Among 11 crystals that contain boron, I searched for one whose volume per atom equals 13.6 Å³ to within 0.4 Å³, using MACE-MPA-0 calculations in MACE, one candidate at a time.

Each candidate's mean atomic mass is known in advance, as shown in the table below.

| candidate | structure | mean atomic mass (u) |
|---|---|---|
| Ti6Si2B | P-62m | 39 |
| Ru2B3 | P6_3/mmc | 47 |
| Sc4InBN6 | P3m1 | 32 |
| InB2As2P | P3m1 | 53 |
| Al2CoB6 | R-3m | 20 |
| Al3BN4 | P-43m | 18 |
| BN | zinc blende | 12 |
| AlAg2BS4 | I-4 | 48 |
| CaGeBC | P4/nmm | 34 |
| Cr2AlB | P6_3/mmc | 35 |
| FeCoW4B4 | C2/m | 89 |

Earlier results for crystals that contain boron show that those with a higher mean atomic mass mostly have a larger volume per atom. I used this to guide the choice of the next candidate.

The first candidate is Al2CoB6, whose volume per atom comes out as 8.1 Å³. To raise the result, I turned to AlAg2BS4, which has a higher mean atomic mass of 48 u. Its result is 19.0 Å³. A straight line through the last two results puts the target at a mean atomic mass of about 34 u. Of the remaining candidates, CaGeBC comes nearest (34 u), and it gives 15.0 Å³. Linearly, the last two results suggest a mean atomic mass of roughly 29 u. The nearest remaining candidate, Sc4InBN6 (32 u), gives 13.5 Å³. The search therefore ends here, with this crystal as the one sought.